Which of 10 crystals that contain nitrogen has a minimum direct gap of 2.49 eV, within 0.08 eV? We calculate the minimum direct gap one candidate at a time with revTPSS in VASP. Structures used here come from earlier relaxations with r2SCAN.

The mean atomic masses of the candidates, known in advance, are:

\begin{tabular}{lrr}
\hline
candidate & structure & mean atomic mass (u) \\
\hline
ScAlIn2N4 & C2/m & 45 \\
NaNO2 & Imm2 & 17 \\
Ga5P4N & Imm2 & 49 \\
LaHfNO2 & Pmma & 73 \\
Zr3Si3N8 & R3 & 34 \\
Ge2PN3 & P2\_1 & 36 \\
AlN & wurtzite & 20 \\
Zr3Ge3N8 & R3 & 43 \\
ScAl2InN4 & P3m1 & 34 \\
KNO3 & R3m & 20 \\
\hline
\end{tabular}

Candidates are chosen using a trend seen in earlier results for crystals that contain nitrogen. Those with a higher mean atomic mass mostly show a smaller minimum direct gap. We begin with AlN, which gives 4.21 eV. To bring the value down, the next candidate has a higher mean atomic mass. This is ScAlIn2N4 at 45 u, giving 1.83 eV. Linear estimate from the last two results: a mean atomic mass of about 38 u. The nearest remaining candidate, Ge2PN3 at 36 u, gives 1.57 eV. Contrary to the rule of thumb, the result for Ge2PN3 is further from the target. So the mean atomic mass does not fully determine the outcome. The search goes on. To raise the value, the next candidate has a lower mean atomic mass. This is Zr3Si3N8 at 34 u, giving 2.49 eV. With this, the crystal that was looked for is found.